This section looks for a band gap of 1.43 eV, to within 0.10 eV, among 16 crystals of four elements. The band gap of each candidate is computed separately with r2SCAN in VASP.

The mean nearest-neighbour distance of each candidate, known from earlier calculations, is listed below.

<table>
<tr><th>candidate</th><th>structure</th><th>mean nearest-neighbour distance (Å)</th></tr>
<tr><td>TiNbSiC</td><td>R3m</td><td>2.2866</td></tr>
<tr><td>Mg2ZnCdO4</td><td>P4/mmm</td><td>2.2014</td></tr>
<tr><td>ZrHfCN</td><td>P4/mmm</td><td>2.3050</td></tr>
<tr><td>HfTaPd2Si4</td><td>Pm</td><td>2.5143</td></tr>
<tr><td>Zn4SiSn3As8</td><td>C2</td><td>2.4387</td></tr>
<tr><td>Al4Bi2SbAs</td><td>P-42m</td><td>2.5949</td></tr>
<tr><td>Ga5As2P2N</td><td>R3m</td><td>2.2622</td></tr>
<tr><td>Cu3Au4PdSn4</td><td>C2/m</td><td>2.7018</td></tr>
<tr><td>CaHf2SnO6</td><td>P4/mmm</td><td>2.2029</td></tr>
<tr><td>SrCaTi2O6</td><td>Fm-3m</td><td>2.1043</td></tr>
<tr><td>ScAl4InN6</td><td>C2/m</td><td>2.0343</td></tr>
<tr><td>YSc2InN4</td><td>R-3m</td><td>2.3016</td></tr>
<tr><td>ZrGe2SnO6</td><td>Pm</td><td>1.9485</td></tr>
<tr><td>HfWSi2Ge2</td><td>C2</td><td>2.5594</td></tr>
<tr><td>ScGa2In3N6</td><td>C2</td><td>2.1855</td></tr>
<tr><td>ScZn4AlO7</td><td>P6_3/mmc</td><td>1.9504</td></tr>
</table>

Among crystals of four elements, a larger mean nearest-neighbour distance has mostly gone with a smaller band gap in earlier results, and the search uses this as a guide.

1. A first calculation for ScZn4AlO7 gives 2.40 eV.
2. Above the target, the search moves to a larger mean nearest-neighbour distance and takes SrCaTi2O6 (2.1043 Å). This gives 2.30 eV.
3. Being above the target, this calls for a larger mean nearest-neighbour distance. Ga5As2P2N, at 2.2622 Å, gives 0.00 eV.
4. A straight line through the last two results puts the target at a mean nearest-neighbour distance of about 2.1640 Å. Of the remaining candidates, ScGa2In3N6 comes nearest (2.1855 Å) and gives 1.36 eV.

This crystal meets the target of 1.43 eV within the tolerance, and the search stops.